We look for the strain along [0001] under uniaxial stress that brings the uniaxial stress of Ga2CS (R3m) to -3.1 GPa, allowing a tolerance of 0.3 GPa. The calculations use MACE-MPA-0 in MACE 0.3.16. Since calculations could be done at -2, -1, +1 and +2 % only, the question must be answered among these values.

We begin at +2 % and obtain 2.3 GPa. The value so far is too high. Since more stretching needs more tensile stress, the next setting to try is +1 %, which gives 1.2 GPa. Fitting a straight line to the last two runs puts the target at about -2.9 %. We take -2 %, as close as we can get, and find -2.9 GPa. The result is therefore acceptable and no further runs are needed.